To find the share of N replaced by P at which KNaPbN2 (P-4m2) has a lattice parameter c of 7.40 Å (within 0.06 Å), I ran PET-MAD-S 1.6 calculations in UPET. We can run the calculations at 0, 25, 50, 75 and 100 % and at no other setting.

Starting at 0 %, the result is 6.30 Å.

The opening run was at the limit of the settings and gave too low a value. All other settings are therefore on the same side, and 50 % came next. It returned 7.30 Å.

Still short of the target, though moving the right way. A run further on at 100 % gives 7.83 Å.

The target is bracketed by 50 % and 100 %. A run at 75 %, in between, gives 7.44 Å.

That meets the target within the tolerance, and the search ends there.

For reference, this is the full list of runs, in the sequence they were carried out:

| share replaced (%) | c (Å) |
|---|---|
| 0 | 6.30 |
| 50 | 7.30 |
| 100 | 7.83 |
| 75 | 7.44 |